### Screening of crystals of space group R3m by minimum direct gap

Among 10 crystals of space group R3m, a crystal with a minimum direct gap of 1.130 eV is sought, within a tolerance of 0.100 eV. Each candidate is calculated in turn, with revTPSS in VASP 6.6.1. All calculations start from geometries relaxed with PBE.

As a guide, the mean atomic mass of each candidate is tabulated below.

```
candidate	mean atomic mass (u)
Cd6HgTe7	126.3
BaCdSO	74.4
AlGa3P4	45.0
SiC	20.0
InGaZnO4	44.8
RbK3Te4Se	88.0
ScAlMgO4	22.9
Sc3InBN5	33.1
Si9Ge5	44.0
Ca2ClF3	28.8
```

The choice is guided by a trend seen in earlier results for crystals of space group R3m: where the mean atomic mass is higher, the minimum direct gap is mostly smaller.

For SiC, the first candidate, the calculation gave 2.793 eV.

The result exceeds the target. The next candidate is therefore AlGa3P4, whose mean atomic mass is higher at 45.0 u. Its result was 1.762 eV.

Too high. Following the rule of thumb, BaCdSO was chosen next for its higher mean atomic mass of 74.4 u, and it gave 1.827 eV.

The result for BaCdSO moved away from the target, contrary to the rule of thumb. The mean atomic mass is evidently not the sole factor. The search continues. As the value is too high, the search moved to a higher mean atomic mass, choosing RbK3Te4Se (88.0 u). The calculation gave 1.035 eV.

This identifies the crystal in question, and no further candidates were examined.